**Worked exercise: searching crystals that contain zirconium for a given formation energy**

Problem: among 16 crystals that contain zirconium, find one with a formation energy within 0.1000 eV/atom of -1.0352 eV/atom. Method: PBEsol, in the unnamed code, calculating one candidate after another. The table below lists the candidates with their mean atomic mass, which is already known.

```json
[
  {"candidate": "ZrRuSi", "structure": "half-Heusler", "mean atomic mass (u)": 73.46},
  {"candidate": "ZrGeO3", "structure": "P4mm", "mean atomic mass (u)": 42.37},
  {"candidate": "BaSrZrTiO6", "structure": "P4_2/m", "mean atomic mass (u)": 46.00},
  {"candidate": "ZrHfGe2O6", "structure": "Pmm2", "mean atomic mass (u)": 51.10},
  {"candidate": "Zr2N", "structure": "CdI2 type", "mean atomic mass (u)": 65.48},
  {"candidate": "ZrHfCO", "structure": "P3m1", "mean atomic mass (u)": 74.43},
  {"candidate": "ZrHf4C5", "structure": "C2/m", "mean atomic mass (u)": 86.52},
  {"candidate": "ZrHf3O8", "structure": "Pmm2", "mean atomic mass (u)": 62.89},
  {"candidate": "ZrVN2Cl", "structure": "I-4m2", "mean atomic mass (u)": 41.13},
  {"candidate": "Zr3TiN4", "structure": "I4/mmm", "mean atomic mass (u)": 47.20},
  {"candidate": "BaSrZrTiO6", "structure": "P4_2/mmc", "mean atomic mass (u)": 46.00},
  {"candidate": "ZrHfCu", "structure": "C2/m", "mean atomic mass (u)": 111.09},
  {"candidate": "ZrHfTi2N4", "structure": "Pmmm", "mean atomic mass (u)": 52.68},
  {"candidate": "Li2ZrWO6", "structure": "P4/m", "mean atomic mass (u)": 38.49},
  {"candidate": "ZrZn2", "structure": "cubic Laves", "mean atomic mass (u)": 73.99},
  {"candidate": "ZrHf3O8", "structure": "P-43m", "mean atomic mass (u)": 62.89}
]
```

Earlier calculations on crystals that contain zirconium show that the formation energy mostly increases with the mean atomic mass. This rule, which we apply only to crystals that contain zirconium, guides the choice.

The first candidate is ZrHf3O8 (P-43m), and its formation energy comes out as -3.5048 eV/atom.

We are below the target, so we move to ZrHfCu, with a higher mean atomic mass of 111.09 u. Its result is -0.0810 eV/atom.

The result is above the target. The next candidate should have a lower mean atomic mass, so we take ZrHf4C5 (86.52 u) and obtain -0.9910 eV/atom.

That matches the target of -1.0352 eV/atom, and the search is complete.